The question is simple to state: what pressure gives Na2S (antifluorite) an elastic constant C12 of 28 GPa, to within 1 GPa? Calculations with PBEsol in Quantum ESPRESSO 7.5 provide the answer. I can only run the calculation at the following settings: 0, 1.5, 3 and 6 GPa.

The first run, at 0 GPa, gives 17 GPa. The first run sat at one end of the available settings and fell short. That leaves me settings on one side only. The next is 3 GPa, and it gives 29 GPa. This result lies within the tolerance of the target value, so no further run is needed.